Calculations with PBEsol in the unnamed code were run on 14 crystals of four elements, one at a time, to find one whose formation energy reached -0.7909 eV/atom within 0.0700 eV/atom. The mean atomic mass of each candidate was already known:

```
candidate	structure	mean atomic mass (u)
ZrTa3Al2C2	P3m1	89.01
Hf2NbMo3N6	P-62m	68.48
MnFeNi5Pt	Immm	74.92
CrAlMoC	P6_3mc	46.73
AlNiCuIr	Pmmm	85.36
SiSnPbC	Cm	91.50
ZrCrN2Cl	F222	41.34
CrHgPb2S4	P4/mmm	99.40
MgZnHgTe3	Imm2	112.18
ZrTiNbN3	P3m1	45.67
ZnCd4Te4Se	R3m	110.44
Ga3InSb2P2	Cm	78.68
Ga2InAuSb4	Pmm2	117.28
NbV2WO8	Imm2	42.22
```

Previous results for crystals of four elements had shown that the formation energy was mostly higher where the mean atomic mass was higher. This was used to pick candidates.

The search began with ZnCd4Te4Se. Result: -0.4059 eV/atom.

To bring the value down toward the target, a lower mean atomic mass was tried: CrHgPb2S4, at 99.40 u, which gave -0.2802 eV/atom.

Contrary to the guide, CrHgPb2S4 gave a result further from the target, which showed that the mean atomic mass was not all that counted. Search continued. To bring the value down toward the target, a lower mean atomic mass was tried: Ga3InSb2P2, at 78.68 u, which gave -0.1855 eV/atom.

The result for Ga3InSb2P2 moved away from the target, against the rule of thumb, so the mean atomic mass was not all that counted. The search went on. Result too high. Moved to a lower mean atomic mass with CrAlMoC (46.73 u): -0.2132 eV/atom.

Since the value was too high, the next candidate needed a lower mean atomic mass. ZrCrN2Cl, at 41.34 u, was run and gave -0.7628 eV/atom.

Its result lay within the tolerance, so this was the crystal looked for. The search ended after five runs.